The question was which of 12 crystals of space group I-4 had an isotopically pure lattice thermal conductivity at 300 K of 4.6 W/(m K), within 0.3 W/(m K). I calculated the isotopically pure lattice thermal conductivity at 300 K for one candidate at a time with PBEsol in VASP 6.6.1. The table below lists the Debye temperature of each candidate, taken from earlier calculations.

| candidate | elastic Debye temperature (K) |
|---|---|
| LiSnBO4 | 458.14 |
| GaAsS4 | 237.87 |
| BNO4 | 924.97 |
| Al2CdS4 | 313.19 |
| Zr2SiGeO8 | 636.87 |
| LiPbBO4 | 350.89 |
| Ga2HgS4 | 252.01 |
| Ga2CdSe4 | 220.27 |
| ZnAgPS4 | 262.65 |
| Al2CdSe4 | 237.97 |
| In2CdSe4 | 182.10 |
| Ga2CdS4 | 279.16 |

Among crystals of space group I-4, earlier results showed Debye temperature and isotopically pure lattice thermal conductivity at 300 K mostly rising together: a higher Debye temperature usually meant a higher isotopically pure lattice thermal conductivity at 300 K. This guided the choice. The search began with BNO4, for which I got 71.6 W/(m K). That was too high, so I took a crystal with a lower Debye temperature next: In2CdSe4, with a Debye temperature of 182.10 K. It gave 3.4 W/(m K). A straight line through the last two results put the target at a Debye temperature of about 195.17 K. Of the crystals left, Ga2CdSe4 came nearest (220.27 K), and it gave 4.6 W/(m K). With this crystal inside the tolerance, the search was complete after three runs.